## Selecting from crystals of the Cu3Au type a crystal of given Young's modulus

Calculations with SIESTA, using PW91, are performed candidate by candidate in order to find which of 9 crystals of the Cu3Au type has a Young's modulus of 53 GPa, within 10 GPa.

The table below lists the mean nearest-neighbour distance of each candidate, taken from calculations carried out previously.

```
candidate	mean nearest-neighbour distance (Å)
Cu3Pt	2.6351
ScIn3	3.2118
TaIr3	2.7744
Mn3Si	2.5432
AgAu3	2.9530
AgPt3	2.8306
TaRu3	2.7623
YIn3	3.2909
TaCo3	2.5666
```

In earlier results for crystals of the Cu3Au type, the mean nearest-neighbour distances and Young's moduli have mostly moved in opposite directions, a larger mean nearest-neighbour distance usually meaning a lower Young's modulus. The selection follows this pattern.

The first candidate is AgPt3, whose Young's modulus comes out at 157 GPa. The next candidate, AgAu3, has a larger mean nearest-neighbour distance, namely 2.9530 Å, since the last result was too high. Its value is 65 GPa. The value lies above the target, and ScIn3, whose mean nearest-neighbour distance of 3.2118 Å is larger, is tried next. The result is 56 GPa. This is the crystal that was sought, and the search ends after three runs.